Matching a required minimum direct gap within crystals of four elements

This section searches 10 crystals of four elements for a minimum direct gap of 3.58 eV ± 0.20 eV. Calculations use HSE06@PBE in GPAW 26.7.0, one candidate at a time. All structures had been relaxed beforehand using r2SCAN. Mean atomic mass is already known for each candidate:

| candidate | structure | mean atomic mass (u) |
|---|---|---|
| GeSnTeS | R3m | 87.75 |
| AlGaSbAs | R3m | 73.35 |
| KInP2S7 | C2 | 40.03 |
| Mg3Zn2Cd3Te8 | Pm | 97.61 |
| KLiNb2O6 | C2 | 32.78 |
| NbPb2BiO6 | I4/m | 81.23 |
| Al3InAs2P2 | Pmm2 | 50.94 |
| KLaSiS4 | P2_1/m | 47.76 |
| LaLuY2O6 | Pm | 58.77 |
| ZnAl2SiN4 | Pm | 25.43 |

Earlier results for crystals of four elements show that those with a higher mean atomic mass mostly have a smaller minimum direct gap. This guides the choice of candidates.

Candidate 1: GeSnTeS, result 0.73 eV.

The value is too low. KLaSiS4, whose mean atomic mass is lower at 47.76 u, is calculated next and gives 3.85 eV.

A straight line through the last two results puts the target at a mean atomic mass of about 51.22 u. Of the candidates left, Al3InAs2P2 comes nearest, at 50.94 u, and it gives 2.03 eV.

No untried candidate has a mean atomic mass in the interval from 47.76 u to 50.94 u, which is where the results so far and the search rule place the wanted crystal. The search therefore ended without finding it. The closest result was 3.85 eV, obtained for KLaSiS4.